**Adjusting biaxial strain in the (010) plane to reach a set density for Mg2As2O7 (C2/m)**

Search over the biaxial strain in the (010) plane for Mg2As2O7 (C2/m), target density 3.700 g/cm³, tolerance 0.010 g/cm³. Method PBE, program unnamed. Runs can be set up at -3, -1.5, 0, +1.5 and +3 %. Intermediate settings are not possible.

The first calculation, at 0 %, yields 3.817 g/cm³. The value is too high. Stretching a crystal usually lowers its density, so the search moves to +3 %, which gives 3.696 g/cm³. That meets the target 3.700 g/cm³ within tolerance. Search stopped after two runs. Interpolation between runs puts exactly 3.700 g/cm³ at about +2.90 %.